The question is which of 11 crystals of space group P3m1 reaches a minimum direct gap of 1.056 eV, within 0.090 eV. Candidates are calculated one after another using G0W0@PBE in ABINIT. The crystal structures had been relaxed with LDA before these calculations.

For guidance, the known mean atomic mass of all candidates:

| candidate | mean atomic mass (u) |
|---|---|
| InAlN2 | 42.45 |
| Ga2CS | 45.88 |
| Ga2InN3 | 49.38 |
| YInN2 | 57.94 |
| AlGaSbAs | 73.35 |
| Zn2TeS | 72.60 |
| ScInN2 | 46.95 |
| GaInN2 | 53.14 |
| Al2GaP3 | 36.10 |
| LaScO3 | 46.37 |
| ScGa2N3 | 37.74 |

In crystals of space group P3m1, mean atomic mass is a useful guide, since earlier results mostly pair a higher mean atomic mass with a smaller minimum direct gap. The search begins with Ga2CS, whose minimum direct gap is 2.207 eV. The value lies above the target. A higher mean atomic mass is called for, and YInN2, at 57.94 u, gives 1.205 eV. That is too high, so the next candidate should have a higher mean atomic mass: Zn2TeS, with 72.60 u, which gives 1.023 eV. Found after three runs: this crystal is within the tolerance of the target value.